Task: among 12 crystals that contain aluminium, find one with a volume per atom of 20.54 Å³ ± 0.30 Å³. Each candidate is calculated separately with OFR2 in VASP 6.6.1. For all candidates, the mean atomic mass is known in advance:

```json
[
  {"candidate": "Al2GaCd3As3Se3", "structure": "Cm", "mean atomic mass (u)": 76.88},
  {"candidate": "Al2O3", "structure": "R-3c", "mean atomic mass (u)": 20.39},
  {"candidate": "AlP", "structure": "zinc blende", "mean atomic mass (u)": 28.98},
  {"candidate": "Al3BP2N2", "structure": "P-4m2", "mean atomic mass (u)": 22.71},
  {"candidate": "TiAlAu", "structure": "half-Heusler", "mean atomic mass (u)": 90.61},
  {"candidate": "Ba2Al3InO8", "structure": "P3", "mean atomic mass (u)": 42.74},
  {"candidate": "Al2SbAs", "structure": "P-6m2", "mean atomic mass (u)": 62.66},
  {"candidate": "Zr3Al3Ag2Pd", "structure": "P-62m", "mean atomic mass (u)": 75.20},
  {"candidate": "Al3Sb2As", "structure": "Cmcm", "mean atomic mass (u)": 66.56},
  {"candidate": "TaAl3", "structure": "I4/mmm", "mean atomic mass (u)": 65.47},
  {"candidate": "AlGa2Co2", "structure": "P-3m1", "mean atomic mass (u)": 56.86},
  {"candidate": "Hf2Al3Ir", "structure": "R-3m", "mean atomic mass (u)": 105.02}
]
```

Guide for the choice: in earlier results for crystals that contain aluminium, the volume per atom was mostly larger where the mean atomic mass was higher.

Al3Sb2As comes first and gives 21.39 Å³. The result is above the target. We move to a lower mean atomic mass and take Al2SbAs (62.66 u), which gives 20.51 Å³. This crystal is the one sought, and the search ends here.